**Which biaxial strain in the (11-20) plane gives Zn3SeS2 (P3m1) the wanted maximum zone-centre phonon frequency without LO shift**

For Zn3SeS2 (P3m1), the biaxial strain in the (11-20) plane is sought that brings the maximum zone-centre phonon frequency without LO shift to 326 cm⁻¹, within 2 cm⁻¹, using PBE calculations in VASP. The accessible settings are limited to -2.4, -1.2, 0, +1.2 and +2.4 %.

At 0 %, the first run yields 318 cm⁻¹.

The value lies below the target. With one point the direction is unknown, so a second run follows at -1.2 %, giving 325 cm⁻¹. The value falls within the tolerance, and no further runs are needed.